Tuning the minimum direct gap of Ba2TiSi2O8 (P4bm): a search over biaxial strain in the (001) plane

This entry records a search for the biaxial strain in the (001) plane that brings the minimum direct gap of Ba2TiSi2O8 (P4bm) to 3.773 eV, with a tolerance of 0.030 eV. Each run uses PBE in CP2K 2026.2. Before these calculations, the structures had been relaxed using r2SCAN. Calculations are available only at 0, +1.5, +3 and +4.5 %.

The first run, at 0 %, gives 3.981 eV.

A value above the target from the first run, taken at an end of the range, leaves only one direction open. Next in that direction is +1.5 %, with a result of 3.776 eV.

As this is within the tolerance around the target, the search ends.